For AlIr (CsCl type), we search for the share of Ir replaced by Rh at which the density equals 12.1 g/cm³ within 0.3 g/cm³. All runs use PBE in CP2K. The set of possible settings consists of 0, 25, 50, 75 and 100 % and nothing in between.

At 75 %, the first calculation yields 9.3 g/cm³. The result lies below the target. To find the direction, we run at 50 %, which yields 10.6 g/cm³. Through the last two results, a straight line hits the target near 21 %. At 25 %, the nearest setting we can use, we get 12.0 g/cm³. That is close enough to the target 12.1 g/cm³, and the search ends. It takes three runs in total.